## Target volume per atom of ZrHfTi2Se8 (P3m1): scan over biaxial strain in the (0001) plane

We searched for the biaxial strain in the (0001) plane that brought the volume per atom of ZrHfTi2Se8 (P3m1) to 22.851 Å³, within 0.050 Å³, using rev-vdW-DF2 calculations in VASP. Runs were limited to -1, 0, +1 and +2 %, and the answer was sought among these settings only.

The first run, at +1 %, gave 23.499 Å³.

The value at that point was too high. Since stretching a crystal usually gives it more volume, the next run used 0 %, which gave 23.168 Å³.

A straight line through the last two runs reached the target at about −1.0 %. The nearest available setting was −1 %, which gave 22.833 Å³.

This met the requirement, and no further runs were made.